This search looks for the pressure that brings the density of InAgO2 (R-3m) to 7.260 g/cm³. A deviation of up to 0.040 g/cm³ is accepted. All runs use PBEsol in GPAW 26.7.0. Calculations could be carried out at 0, 4, 8 and 16 GPa and at no other settings.

A first calculation at 16 GPa returns 8.059 g/cm³. The result so far is too high. It is known that pressure raises the density. The next run therefore uses 4 GPa. It gives 7.471 g/cm³. The last two runs suggest, on a straight line, a setting of about -0.3 GPa. The closest available choice is 0 GPa, which gives 7.240 g/cm³. This is close enough to the target value of 7.260 g/cm³. The search therefore ends.